To find the biaxial strain in the (100) plane at which NaLiAl2O4 (Pc) attains an in-plane stress of 1.8 GPa, within 0.2 GPa, we performed a series of MACE-MPA-0 calculations with MACE. Since runs are possible only at -2, -1, +1 and +2 %, the answer is restricted to these values.

An initial calculation at +1 % yields 1.1 GPa. It is known that more stretching needs more tensile stress. As the current result was too low, this pointed to +2 % as the next setting, and the run there gave 1.7 GPa. This is close enough to the target of 1.8 GPa to fall within the tolerance, which ended the search.